For NaH2ClO (Cmcm), the question is at which pressure the volume per atom reaches 11.8 Å³, within 0.1 Å³. Calculations with PBEsol in VASP 6.6.1 answer it one run at a time. It helps to keep in mind that the calculations cover just 0, 1.5, 3 and 4.5 GPa, and nothing beyond these settings.

We begin at 0 GPa, which gives 13.7 Å³. It is known that pressure lowers the volume per atom. Because the result obtained so far is too high, the next run uses 3 GPa, and it yields 12.4 Å³. A straight line through the last two runs reaches the target at about 4.4 GPa. The nearest available setting is 4.5 GPa, which gives 11.9 Å³. This is close enough to the target of 11.8 Å³, so the search stops after three runs.